At which biaxial strain in the (110) plane does the density of HfSiO4 (I4_1/amd) reach 6.89 g/cm³, within 0.01 g/cm³? Calculations with r2SCAN in the unnamed plane-wave code answer this. The data set covers -2, -1, 0, +1 and +2 % and no other settings.

At 0 %, the first run gives 6.95 g/cm³. Because stretching a crystal usually lowers its density, a value that is too high calls for a move to +1 %. The run with +1 % gives 6.89 g/cm³. The result is within the tolerance, so no further run is needed.